This search looks for the biaxial strain in the (001) plane that brings the volume per atom of ZrTa3C4 (C2/m) to 11.70 Å³, within 0.01 Å³, using PET-OMat-S in UPET 0.3.1. Runs are possible only at -0.5, 0, +0.5 and +1 %.

A first calculation at 0 % yields 11.61 Å³. Stretching a crystal usually gives it more volume. With the current value too low, that points to +0.5 %, which gives 11.70 Å³. This is within the tolerance, so the search ends.